We want a crystal with a density of 4.9 g/cm³, give or take 0.2 g/cm³, from a set of 12 crystals that contain tin. Each candidate gets its own PBEsol calculation in the unnamed plane-wave code.

The mean atomic mass of each candidate is known in advance and listed here.

```
candidate          mean atomic mass (u)
In3Sn (Cm)                        115.8
InSnBi (I4mm)                     147.5
Mg3Al2SnO8 (Cm)                    26.7
ZrGe2SnO8 (P-1)                    40.3
GeSnP2 (I-42d)                     63.3
ZnSnAs2 (P-4m2)                    83.5
RhSn (NiAs type)                  110.8
ZrSn3C4 (P-43m)                    61.9
NiCu4Sn (C2)                       71.9
SnSiO4 (P-3m1)                     35.1
Mg3CdSiSnO8 (R3m)                  32.9
CuAu2Sn3 (R-3c)                   135.6
```

For crystals that contain tin, the mean atomic mass and the density have mostly risen together in earlier results. So we pick candidates with that in mind. Candidate one is InSnBi, which gives 8.9 g/cm³. Since the result is too high, we turn to ZnSnAs2, which has a lower mean atomic mass (83.5 u). It gives 5.5 g/cm³. Drawing a straight line through the last two results, the target should lie near a mean atomic mass of 72.2 u. The closest remaining candidate is NiCu4Sn (71.9 u), which gave 9.4 g/cm³. This time the mean atomic mass misled, and the result for NiCu4Sn moved away from the target. The search goes on. Since the result is too high, we turn to Mg3Al2SnO8, which has a lower mean atomic mass (26.7 u). It gives 4.1 g/cm³. The linear estimate is a mean atomic mass of about 33.5 u. Mg3CdSiSnO8, whose mean atomic mass is 32.9 u, comes nearest and gives 4.9 g/cm³. This is the one. No further candidates are needed.